Which of 15 crystals that contain tin has a shear modulus of 87 GPa, within 3 GPa? We calculate the shear modulus for one candidate at a time, with SevenNet-l3i5 in SevenNet 0.13.0.

Earlier work gives us the formation energy for all candidates. The table collects them.

| candidate | structure | formation energy (eV/atom) |
|---|---|---|
| BaHf2SnO6 | P4/mmm | −2.899 |
| CaSc2SnO6 | R-3 | −2.810 |
| TiGe4SnO12 | C2 | −1.834 |
| NaInSnO4 | Pmc2_1 | −1.644 |
| Pd2Pt2GeSn | Pmmm | −0.411 |
| CaSn3 | Cu3Au type | −0.373 |
| Hf2GeSnO8 | P2 | −2.540 |
| KSn2BiO6 | Amm2 | −1.510 |
| GeSnPbC | P3m1 | 0.714 |
| La2TiSnO6 | R-3 | −2.795 |
| RbSnF3 | cubic perovskite | −2.493 |
| Sr3Zr2SnO9 | P4/mmm | −2.858 |
| TiSn3S8 | R-3m | −0.594 |
| CaSnPb2 | P4/mmm | −0.331 |
| Mg2SnPI3 | P4/mmm | −0.595 |

Earlier results for crystals that contain tin show that those with a higher formation energy mostly have a lower shear modulus. We use this to guide the choice.

The search begins with TiSn3S8, at a shear modulus of 20 GPa.

Too low. Sr3Zr2SnO9 has a lower formation energy, −2.858 eV/atom. Its result is 86 GPa.

This crystal fits the target of 87 GPa. We end the search here.